# Tuning the volume per atom of TaW3C2 (P6_3/mmc) through the pressure

We want to know the pressure for which the volume per atom of TaW3C2 (P6_3/mmc) comes to 12.700 Å³ within 0.030 Å³. Calculations with CHGNet 0.3.0, carried out in the chgnet package, will tell us. You are limited to the settings 0, 4, 8 and 12 GPa, and no runs can be made at values in between.

The first calculation, at 12 GPa, yields 12.394 Å³. Our current result is too low, and we know that pressure lowers the volume per atom. This tells us which side of the range to search, and the next run, with 4 GPa, gives 12.709 Å³. That is close enough to the target of 12.700 Å³, and the search stops after two runs. Interpolated between the runs, the setting for exactly 12.700 Å³ comes out at around 4.23 GPa.